The aim of this search is to find the number of layers at which the mean nearest-neighbour distance of Fe2AsI (P4mm) reaches 2.482 Å, within 0.001 Å. The question is answered with rev-vdW-DF2 calculations in VASP. Only the settings 1, 2, 3 and 4 layers are available for the runs.

The initial run is made at 2 layers and gives 2.486 Å. With the value above the target and only one run available, it is not clear in which direction to proceed, so the setting is tried at 4 layers as well. This gives 2.480 Å.

The target is enclosed by the runs at 2 layers and 4 layers. A calculation at 3 layers, which lies between them, gives 2.482 Å. The value now agrees with the target of 2.482 Å within the tolerance, and the search is complete after three runs.

The table below lists all of the runs described above, in the order in which they were carried out.

```
layers  mean nearest-neighbour distance (Å)
2                                     2.486
4                                     2.480
3                                     2.482
```